The goal is a mean nearest-neighbour distance of 1.4216 Å for C (P6_3/mmc), within 0.0007 Å. We vary the shear strain between [1-100] and [11-20] and calculate with rVV10 in VASP. Calculations are available only at 0, +1.12, +2.25 and +3.38 %.

A first run at 0 % yields 1.4266 Å. The search began at an end of the available settings. That result exceeds the target. The next candidate is +1.12 %, on the only side left. It yields 1.4217 Å. This value is close enough to 1.4216 Å. The search is complete after two runs.